Which of 12 crystals of two elements had a Drude plasma energy of 7.020 eV, to within 0.200 eV, was determined by calculating one candidate at a time with PBEsol in FLEUR. Structural relaxation had been carried out earlier with a different method, PBE. Before the search, the Fermi velocity of each candidate was known from earlier calculations. The values were these.

| candidate | structure | mean Fermi velocity (×10⁵ m/s) |
|---|---|---|
| NbRh | P4/mmm | 5.9 |
| GaCo | CsCl type | 2.5 |
| IrRu | WC type | 5.1 |
| NbIr | P4/mmm | 6.1 |
| HfN | rock salt | 10.8 |
| AlRh | CsCl type | 5.4 |
| AgAu | P4/mmm | 12.1 |
| WMo | CsCl type | 6.2 |
| AuPt | P4/mmm | 4.7 |
| LiPt | WC type | 8.5 |
| TiGe | rock salt | 3.5 |
| AlAg | WC type | 10.0 |

Earlier results for crystals of two elements had shown that those with a higher Fermi velocity mostly had a higher Drude plasma energy. This guided the choice of candidates.

TiGe was calculated first and gave 2.331 eV. Since the value was below the target, the search moved to a higher Fermi velocity with HfN, at 10.8 ×10⁵ m/s, which gave 9.170 eV. A linear estimate from the last two results placed the target near a Fermi velocity of 8.5 ×10⁵ m/s. The closest remaining candidate was LiPt, at 8.5 ×10⁵ m/s, which gave 6.704 eV. The value lay below the target. AlAg, with a higher Fermi velocity of 10.0 ×10⁵ m/s, was calculated next and gave 6.899 eV. This was the crystal that had been looked for, and the search ended.